**A search over the pressure for the density of KCl (rock salt)**

At which pressure does the density of KCl (rock salt) come to 2.28 g/cm³, within 0.03 g/cm³? This is determined here with r2SCAN calculations carried out in VASP. Runs can be carried out only at 0, 2, 4 and 8 GPa, so the answer has to be found among these settings.

As a starting point, a run at 0 GPa yields 1.99 g/cm³. Pressure raises the density, as is known from physics. With the current value too low, this fixes the side on which the next setting lies, and 2 GPa was therefore run. Its result was 2.16 g/cm³.

By a linear estimate from the two most recent runs, the target lies at about 3.4 GPa. The calculation at the nearest available setting, 4 GPa, gives 2.30 g/cm³. This result lies close enough to the target, so no further runs are needed.